### Screening crystals of space group P4mm for a prescribed formation energy

The aim is to find, among 16 crystals of space group P4mm, a crystal whose formation energy is −0.49 eV/atom within 0.10 eV/atom. Each candidate is calculated in turn with PBE in Quantum ESPRESSO. The table below gives the mean nearest-neighbour distance of each candidate. All values come from earlier calculations.

| candidate | mean nearest-neighbour distance (Å) |
|---|---|
| Sc2GaIn3N6 | 2.21 |
| PbTiO3 | 1.99 |
| TiNbCr2N2 | 2.05 |
| ZrInCoAu | 2.79 |
| FeCo2Ni | 2.48 |
| BaSr3Sc2Nb2O12 | 2.16 |
| KSbSO2 | 2.24 |
| NaHf2BiO6 | 2.11 |
| Hf3Ti5N8 | 2.12 |
| TiZnBi2O6 | 1.98 |
| Ba2ScVN4 | 2.16 |
| CrBiO3 | 2.02 |
| Al3GaFeNi3 | 2.49 |
| InAg | 3.03 |
| TiCoNiAg | 2.55 |
| BaSrZn2N2F2 | 2.32 |

We rely on a trend found in earlier results for crystals of space group P4mm. A larger mean nearest-neighbour distance there mostly comes with a higher formation energy. This trend informs which candidate to try.

The first candidate is TiCoNiAg, with a formation energy of −0.12 eV/atom.

The result is above the target. A smaller mean nearest-neighbour distance is chosen next: Al3GaFeNi3, with 2.49 Å, which gives −0.49 eV/atom.

The result agrees with the target of −0.49 eV/atom within the tolerance. This crystal is the one looked for.